At which biaxial strain in the (001) plane does the band gap of Al3AsP2 (Imm2) reach 1.129 eV, within 0.009 eV? Calculations with PBEsol+D3(BJ) in PySCF can answer this. The structures themselves were not relaxed here. That was done before, with LDA. Runs were possible at a fixed set of settings only. These were 0, +0.8, +1.6 and +2.4 %.

The first run is at 0 %. It gives 1.314 eV.

With +0.8 %, the value is 1.300 eV. This setting comes next because the first run, at one end of the range, gave a value that was too high. Only one side was left to try.

The change helped but fell short. A run further along, at +2.4 %, gives 1.128 eV.

That is within the tolerance, and the search ends.

Exactly 1.129 eV would lie near +2.391 %, if we interpolate between the runs.

The following table gathers the runs described above, in the order they were done.

| strain (%) | band gap (eV) |
|---|---|
| 0 | 1.314 |
| 0.8 | 1.300 |
| 2.4 | 1.128 |